We search 10 crystals that contain copper for one whose Debye temperature equals 363.9 K within 10.0 K. Each candidate requires a calculation with SevenNet-0, carried out in SevenNet.

For each candidate, the volume per atom has already been calculated. These values are collected in the following table.

```
candidate,volume per atom (Å³)
CuAgHgSnSe4 (Ama2),27.279
FeNi2Cu (P2/m),11.223
CuIr (WC type),13.563
CuAg2SeC3S2N3 (Cm),22.147
Fe2Ni5Cu (Pmmm),11.184
NiCu2Pt (C2/m),12.715
Li3Cu (Cu3Au type),15.186
Al5CoCu3 (P2/m),15.463
Fe2NiCu2 (Immm),11.446
MgCuO3 (R-3),9.992
```

Since earlier results for crystals that contain copper show that a larger volume per atom mostly comes with a lower Debye temperature, the candidates are chosen with this in mind.

1. Starting with MgCuO3, the Debye temperature is found to be 505.3 K.
2. The value is above the target, which points to a larger volume per atom. Accordingly, Al5CoCu3 (volume per atom 15.463 Å³) is calculated and gives 326.9 K.
3. A straight line through the last two results puts the target at a volume per atom of about 14.328 Å³. Of the remaining candidates, CuIr comes nearest (13.563 Å³), and it gives 294.5 K.
4. Against expectation, the result for CuIr is further from the target than before. Other factors besides the volume per atom must play a role. We continue. Since the value lies below the target, Fe2Ni5Cu follows, with its smaller volume per atom of 11.184 Å³. It yields 364.1 K.

After four runs, Fe2Ni5Cu is found to have 364.1 K, which meets the target of 363.9 K.